**Finding a suitable shear modulus among crystals of the WC type**

Among 9 crystals of the WC type, we search for one whose shear modulus equals 114.9 GPa to within 7.0 GPa. Each candidate is calculated in turn with PBE in Quantum ESPRESSO.

Earlier calculations provide the formation energy for all of the candidates, summarised in the table that follows.

| candidate | formation energy (eV/atom) |
|---|---|
| ZrHf | -0.0011 |
| NbAs | -0.6751 |
| NbP | -1.0296 |
| MoN | -0.3352 |
| TiAl | -0.2557 |
| AuPt | 0.0482 |
| VN | -1.1893 |
| NbC | -0.1967 |
| NbN | -1.1667 |

Earlier results for crystals of the WC type show that those with a higher formation energy mostly have a lower shear modulus. This trend guides the choice among the candidates.

The search starts with VN, whose shear modulus is found to be 262.0 GPa.

As the value is too high, the next candidate should have a higher formation energy. For TiAl, with -0.2557 eV/atom, the calculation gives 36.0 GPa.

From a linear estimate based on the last two results, the target should lie at a formation energy near -0.5816 eV/atom. The nearest remaining candidate, NbAs at -0.6751 eV/atom, gives 98.1 GPa.

Being below the target, this result leads us to NbP, which has a lower formation energy of -1.0296 eV/atom. The calculation returns 113.0 GPa.

Since this result falls within the tolerance, this is the crystal that was sought, found after four runs.